Search of crystals of space group R-3m for a wanted band gap

It was to be found which of 8 crystals of space group R-3m reaches a band gap of 2.07 eV, within 0.20 eV. For this, the candidates were calculated one at a time with revPBE, using GPAW. All structures used here had first been relaxed with LDA.

For each candidate, the mean atomic mass, which was known beforehand, is given in the following table.

| candidate | mean atomic mass (u) |
|---|---|
| Li2BrCl | 32.31 |
| Na2BrCl | 40.33 |
| Cu2BrCl | 60.61 |
| BaSrZnMoO6 | 48.23 |
| Au2BrCl | 127.32 |
| ZrTaC2 | 74.05 |
| Ag2BrCl | 82.77 |
| LiGaO2 | 27.17 |

Among crystals of space group R-3m, earlier results indicate that the band gap is mostly smaller where the mean atomic mass is higher. This served as a guide in the search.

1. A value of 0.81 eV was obtained for Ag2BrCl, the first candidate.
2. Too low, so the search moved to a lower mean atomic mass, choosing Cu2BrCl at 60.61 u. It gave 0.36 eV.
3. For Cu2BrCl, the result went the wrong way, which shows that the mean atomic mass does not decide everything. The search was continued from there. To bring the result up, Li2BrCl was taken next, as its mean atomic mass of 32.31 u is lower. It gave 5.57 eV.
4. A linear estimate from the last two results places the target at a mean atomic mass of about 51.32 u. The nearest remaining candidate is BaSrZnMoO6, at 48.23 u, which gave 2.08 eV.

With this value the target of 2.07 eV is reached within the tolerance, and this crystal was taken as the answer after four runs.